The task is to find, among 10 films with (11-20) faces, a crystal whose surface energy is 0.401 J/m² to within 0.100 J/m². Each candidate is calculated separately using Quantum ESPRESSO with PBEsol.

I start from earlier calculations, which give the mean nearest-neighbour distance for every candidate:

| candidate | crystal structure | film | mean nearest-neighbour distance (Å) |
|---|---|---|---|
| Hg3Te2S(11-20) | P3m1 | 4.5 Å | 2.6145 |
| TaC(11-20) | WC type | 9.1 Å | 2.1583 |
| Zr2CN(11-20) | R-3m | 4.9 Å | 2.2338 |
| PdRuSi4(11-20) | R-3m | 8.0 Å | 2.4364 |
| WSiC2(11-20) | R3m | 4.6 Å | 1.8669 |
| Si5GeC2(11-20) | R3m | 8.2 Å | 2.0711 |
| Pb2SeS(11-20) | P3m1 | 10.4 Å | 2.7501 |
| BaSrI2F2(11-20) | R-3m | 6.4 Å | 2.8203 |
| SnPb(11-20) | R-3m | 5.1 Å | 3.2069 |
| NiS(11-20) | R3m | 9.4 Å | 2.1825 |

Among films with (11-20) faces, earlier results show that a larger mean nearest-neighbour distance mostly goes with a lower surface energy. I let this guide which candidate to try. The first calculation, for PdRuSi4(11-20), gives 1.400 J/m². Above target, so the next candidate is BaSrI2F2(11-20), with a larger mean nearest-neighbour distance of 2.8203 Å. It gives 0.159 J/m². A straight line through the last two results puts the target at a mean nearest-neighbour distance of about 2.7454 Å. Of the remaining candidates, Pb2SeS(11-20) comes nearest (2.7501 Å), and it gives 0.433 J/m². This crystal is the one that matches the target of 0.401 J/m², so the search is complete.